The question was which of 9 crystals with the rock-salt structure would give a Young's modulus of 231.7 GPa, with a tolerance of 9.0 GPa. Candidates were calculated one after the other with optB88-vdW in CP2K.

Earlier calculations had given the mean nearest-neighbour distance for every candidate. The values were as follows.

```
candidate,mean nearest-neighbour distance (Å)
HfC,2.321
SnO,2.589
MgS,2.621
TaN,2.201
ZnS,2.560
CdSe,2.883
TaAs,2.642
AlP,2.544
TaP,2.536
```

The choice of the next candidate followed earlier results for crystals with the rock-salt structure, in which a larger mean nearest-neighbour distance was mostly accompanied by a lower Young's modulus.

The search began with ZnS. Its Young's modulus was calculated as 119.8 GPa. Because the last result was too low, HfC, with a smaller mean nearest-neighbour distance of 2.321 Å, was calculated next and gave 448.4 GPa. The last two results, joined by a straight line, suggested a mean nearest-neighbour distance of about 2.479 Å. The next run was therefore for TaP, at 2.536 Å, and gave 214.0 GPa. No crystal was found. The guiding rule, together with the values obtained so far, narrowed the expected mean nearest-neighbour distance to the range from 2.321 Å to 2.536 Å, yet no candidate left untried lay within it. The nearest value came from TaP, which gave 214.0 GPa.